The question is which of 9 films that contain aluminium reaches an electron affinity of 3.2 eV, with a tolerance of 0.1 eV. Candidates are calculated individually with PBEsol+D3(BJ) in VASP. Before the present calculations, each structure was relaxed with PBEsol.

The band gap of each candidate is known from earlier calculations and is listed below.

| candidate | crystal structure | film | band gap (eV) |
|---|---|---|---|
| AlN(10-10) | wurtzite | 5.4 Å | 2.5 |
| AlGaInP3(11-20) | P3m1 | 7.9 Å | 1.3 |
| GaAlAs2(010) | Pmc2_1 | 6.9 Å | 1.3 |
| AlGaInAs3(10-10) | – | 7 Å, As at the surface | 0.9 |
| AlBN2(11-20) | P3m1 | 10.0 Å | 2.6 |
| Al3InSb3As(11-20) | R3m | 13.0 Å | 0.3 |
| AlGa3In2As6(10-10) | P31m | 6.1 Å | 0.8 |
| AlGaAsN(11-20) | P3m1 | 10.6 Å | 0.3 |
| Al2Ga2In2Sb3As3(10-10) | – | 7 Å, Sb at the surface | 0.1 |

The candidates are films that contain aluminium. For such films that contain aluminium, earlier results link a larger band gap with a smaller electron affinity in most cases. The choice relies on this link.

Al2Ga2In2Sb3As3(10-10) is calculated first and gives 3.9 eV. Since the value is above the target, a crystal with a larger band gap is chosen next. This is AlGaInP3(11-20) (1.3 eV), which gives 4.2 eV. The value for AlGaInP3(11-20) went the wrong way, which shows that band gap does not fully determine the result. The search continues. To bring the value down, AlBN2(11-20) is calculated next, with a larger band gap of 2.6 eV. It yields 2.5 eV. The result is too low, so the next candidate has a smaller band gap: AlN(10-10), at 2.5 eV. It gives 3.2 eV. This crystal is the one that was looked for, and the search ends here.